To establish the share of Re replaced by Os at which the density of states near the Fermi level of Re (hcp) equaled 0.643 states/eV per atom to within 0.010 states/eV per atom, a series of LDA calculations was run in GPAW. Only the settings 0, 12.5, 50 and 87.5 % were available for the calculations.

We started at 0 % and obtained 0.842 states/eV per atom. With the first result too high at an end of the available range, all remaining candidates lay on a single side. 12.5 % was tried next and gave 0.781 states/eV per atom. A straight line through the last two runs reached the target at about 41 %. The nearest available setting, 50 %, gave 0.646 states/eV per atom. The target of 0.643 states/eV per atom was thus met within the tolerance, and no further runs were made.

For reference, the complete set of runs is tabulated below in the order of execution.

```
share replaced (%)  DOS within 0.4 eV of the Fermi level (states/eV per atom)
0                                                                       0.842
12.5                                                                    0.781
50                                                                      0.646
```